## Finding the biaxial strain in the (001) plane that gives Si (diamond) a target band gap

The question addressed here is what biaxial strain in the (001) plane gives Si (diamond) a band gap of 0.436 eV, to within 0.010 eV. Each step is a calculation with PBE, carried out in VASP 6.6.1. The available settings are limited to -2.25, -1.5, -0.75 and 0 %.

Run 1 is at 0 % and gives 0.615 eV. The first run used a setting at one end of the available range, and its value was too high. Only settings on one side therefore remain, and the next is -0.75 %, which gives 0.529 eV. Drawing a straight line through the last two results puts the target near -1.56 %. At -1.5 %, the nearest setting available, the value is 0.441 eV. This is within the tolerance of the target, so the search ends here.